The target was a volume per atom of 25.67 Å³ for CaSn3 (Cu3Au type), with a tolerance of 0.03 Å³, and the setting to find was the strain along [110] under uniaxial stress. All runs used PBEsol in VASP 6.6.1. Only the settings -2, -1, 0, +1 and +2 % were available for runs, so I could not check anything in between.

At +2 %, the first result was 26.06 Å³. Since stretching a crystal usually gives it more volume and the current value was too high, the next run went to 0 %. That run gave 25.80 Å³.

Drawing a straight line through the last two results put the target at roughly -1.0 %, so I ran the closest available setting, -1 %. It gave 25.67 Å³. That was within the tolerance of the target, so the search stopped there.